To find the biaxial strain in the (110) plane at which InAgPt6 (P4/mmm) has a strain normal to the plane of -1.98 % within 0.20 %, runs at several settings are calculated with PBEsol in GPAW 26.7.0. Calculations are available only at -2, -1, +1 and +2 %.

The first run, at -1 %, gives 1.29 %. The value found up to this point is too high. A crystal that is stretched in a plane usually gets thinner across it, so the search moves to +2 %, where the result is -1.90 %. This meets the target of -1.98 % within the tolerance, which ends the search.